Adjusting the strain normal to the plane of LiGeBO4 (I-4) by biaxial strain in the (001) plane

We want to find the biaxial strain in the (001) plane at which the strain normal to the plane of LiGeBO4 (I-4) comes to −1.160 %, to within 0.200 %, and use r2SCAN+D3(BJ) calculations in the unnamed plane-wave code for this purpose. Runs exist for -2.4, -1.2, +1.2 and +2.4 % and for no other settings, so the question has to be answered on this grid.

At −2.4 %, the starting point, the result is 2.526 %. Our current result is too high. We know from physics that a crystal that is stretched in a plane usually gets thinner across it. This points to −1.2 % as the next setting, and the calculation gives 1.242 %. A linear estimate based on the last two runs places the target at roughly +1.0 %. At +1.2 %, the closest setting we can use, the result is −1.201 %. With this value inside the tolerance, the search is complete after three runs.